Using GPAW 26.7.0 at the LDA level, we looked for a crystal among 10 crystals of space group I-4 whose band gap is 3.2 eV, within 0.1 eV, one calculation at a time.

Each candidate's mean atomic mass, already known, is given below.

```
candidate,mean atomic mass (u)
VGaAg2Te4,105.9
YTaGe2O8,45.3
TiSi5N8,21.5
LiAl2AgS4,37.1
ZnGa2S4,47.6
Al2HgS4,54.7
LiGeBO4,22.1
ZnAg2GeS4,60.2
Zr2HfGeO8,46.8
Zn2SiGeP4,44.4
```

Earlier results for crystals of space group I-4 suggest that the band gap is mostly smaller where the mean atomic mass is higher, and the search uses this as a guide.

1. The search starts with Al2HgS4, giving 2.2 eV.
2. That is too low, so next is a crystal with a lower mean atomic mass: LiAl2AgS4, at 37.1 u. It gives 2.7 eV.
3. The value is too low, so the next candidate, LiGeBO4, has a lower mean atomic mass (22.1 u). It yields 4.7 eV.

No crystal was found. On the evidence gathered and the rule steering the search, the mean atomic mass ought to lie between 22.1 u and 37.1 u, and no untried candidate has a mean atomic mass in that range. The best result was LiAl2AgS4's, at 2.7 eV.